### Finding the pressure at which Rb2CuSbCl6 (P-3m1) attains a chosen mean nearest-neighbour distance

Using PBEsol in SIESTA, I searched for the pressure at which the calculated mean nearest-neighbour distance of Rb2CuSbCl6 (P-3m1) equals 2.71 Å to within 0.01 Å. Calculations can be carried out only at the following settings: 0, 1.5, 3, 4.5 and 6 GPa.

The initial calculation at 0 GPa resulted in 2.75 Å. It is known that pressure usually brings the atoms closer together. As my value so far was too high, I moved to 3 GPa, where the calculation gave 2.70 Å. This lies within the tolerance around the target of 2.71 Å, so I ended the search after two runs.